At which biaxial strain in the (100) plane does the density of ZrPtS4 (C2/m) reach 5.75 g/cm³, within 0.01 g/cm³? Calculations with PET-OMat-S+D3(BJ) in UPET answer this. The possible settings are -1.5, -0.75, 0, +0.75 and +1.5 %, and no others.

First result: 5.70 g/cm³, at 0 %. −1.5 % is run next, because the value is too low and stretching a crystal usually lowers its density. It gives 5.80 g/cm³. A straight line through the last two runs reaches the target near −0.75 %. The nearest available setting, −0.75 %, gives 5.75 g/cm³. That matches 5.75 g/cm³ within tolerance, so the search stops here, after three runs.